For SiC (P6_3mc), we ask which biaxial strain in the (0001) plane gives a minimum direct gap of 3.233 eV, with a tolerance of 0.006 eV, and answer it with PBEsol runs in Quantum ESPRESSO 7.5. Runs can be performed at -2.4, -1.6, -0.8 and 0 %, but not at any intermediate setting.

A first run at 0 % gives 3.247 eV. Starting from an extreme setting, the first result came out too high. This leaves the settings on one side only, and the next run, with −0.8 %, yields 3.217 eV. The target of 3.233 eV lies between the results for −0.8 % and 0 %, which are neighbouring settings, but neither is within the tolerance. The closest is 0 %, with 3.247 eV. A straight line between the two results reaches the target at about −0.37 %.